Which of the crystals of space group Cmcm comes closest to a target maximum zone-centre phonon frequency without LO shift

Which of these 11 crystals of space group Cmcm has a maximum zone-centre phonon frequency without LO shift of 682.4 cm⁻¹, give or take 20.0 cm⁻¹? One candidate at a time, HSE06 calculations in the unnamed plane-wave code answer that.

The table below lists the volume per atom of each candidate, as known from earlier calculations.

| candidate | volume per atom (Å³) |
|---|---|
| ZrSn2 | 22.832 |
| TiSi2 | 14.004 |
| ZrGe2 | 18.058 |
| VB | 8.805 |
| MoSi2 | 13.435 |
| NbSi2 | 14.820 |
| Ti2V | 15.720 |
| NbV2C | 11.652 |
| ZrPb2 | 25.066 |
| ZrV2C | 12.687 |
| BaAsF | 24.300 |

For crystals of space group Cmcm, earlier results suggest that a larger volume per atom usually comes with a lower maximum zone-centre phonon frequency without LO shift, so the choice follows that trend.

Starting with ZrV2C, the result is 523.2 cm⁻¹.

With the last result too low, VB follows (volume per atom 8.805 Å³, which is smaller), and it gives 789.7 cm⁻¹.

Drawing a straight line through the last two points, the target sits near a volume per atom of 10.368 Å³. The closest remaining candidate is NbV2C at 11.652 Å³, which gives 581.4 cm⁻¹.

After three runs, I have to report no hit. The guiding rule, together with what the runs gave, puts the volume per atom of the wanted crystal between 8.805 Å³ and 11.652 Å³, with 682.4 cm⁻¹ as the aim. No candidate left untried falls there. Nearest was NbV2C, with 581.4 cm⁻¹.